This workflow looks for the share of Ba replaced by Pb that brings the formation energy of BaZnO2 (P3_121) to -1.5790 eV/atom, allowing a deviation of 0.0400 eV/atom, and answers the question with MACE-MPA-0 calculations in MACE. The available settings are 0, 33.3, 66.7 and 100 %, and runs at any other setting are not possible.

A first calculation at 33.3 % yields -1.8509 eV/atom. This is too low, and a single run does not show which way the setting should move, so a second run follows at 100 %. It gives -1.2582 eV/atom. A linear estimate based on the last two runs gives about 64 %, and the run at the nearest available setting, 66.7 %, results in -1.5614 eV/atom. The run at 66.7 % gives -1.5614 eV/atom, which meets the target of -1.5790 eV/atom. In total, three runs were needed.